The question is which of 11 crystals of 5 elements has an effective hole mass of 0.708 mₑ, within 0.080 mₑ. The effective hole mass is calculated with r2SCAN in VASP, one candidate at a time.

Previous calculations have already provided the band gap of all candidates, as shown here:

```
candidate       structure  band gap (eV)
Y2ScAl8InN12           Cm          3.261
RbKSn8P6O24            R3          4.115
Ba2GeTeSe2S            Pm          1.560
LaLuScAlO6             R3          4.419
Al3InSbAsP2            Pm          1.081
Mg2ZnCd2HgTe6          C2          1.355
MgCuAgSiS4            I-4          1.939
Al3Ga3Sb2As3P        P31m          1.242
ZrHfSiGeO8            P-1          2.051
YScAlInN4              Pm          1.816
Al7Ga2InSb6As4         Pm          0.740
```

Among crystals of 5 elements, a larger band gap has mostly gone together with a larger effective hole mass in earlier results, and we can use that to pick candidates.

Starting with ZrHfSiGeO8, the result is 1.727 mₑ. That is too high, so the next candidate should have a smaller band gap: Al7Ga2InSb6As4, with 0.740 eV. It gives 0.200 mₑ. A straight line through the last two results puts the target at a band gap of about 1.176 eV. Of the remaining candidates, Al3Ga3Sb2As3P comes nearest (1.242 eV), and it gives 0.215 mₑ. The result is below the target, so I moved to a crystal with a larger band gap, namely MgCuAgSiS4 (1.939 eV). That gives 0.737 mₑ. So this crystal is the one, found after four runs.